Which of 15 crystals that contain potassium has a volume per atom of 23.53 Å³, within 0.90 Å³? Candidates are calculated one by one with LDA in CP2K. Each candidate comes with a known mean atomic mass, as follows:

```
candidate,structure,mean atomic mass (u)
K2InAgBr6,Fm-3m,78.03
K3VO4,I-42m,29.03
KBiO3,cubic perovskite,59.21
K4BrCl3,Pmmm,42.83
KScO2,R-3m,29.01
KAl9Co2,P6/mmm,33.32
KTi2PC,P4mm,35.56
K3Sb,Fm-3m,59.76
KScSn2O6,Amm2,41.75
K2SI3Br3,R3m,81.19
KYS2,R-3m,48.03
CsKTe,half-Heusler,99.87
KCoF3,cubic perovskite,31.01
KTlO2,R-3m,68.87
K2CdSe2O6,R-3m,40.41
```

In earlier results on crystals that contain potassium, mean atomic masses and volumes per atom mostly rise together: a higher mean atomic mass, a larger volume per atom. That guides the choice.

1. First up: CsKTe. Result: 49.36 Å³.
2. Above target, so KYS2 is chosen for its lower mean atomic mass of 48.03 u. It yields 23.99 Å³.

That matches 23.53 Å³ within the tolerance, so this is the crystal.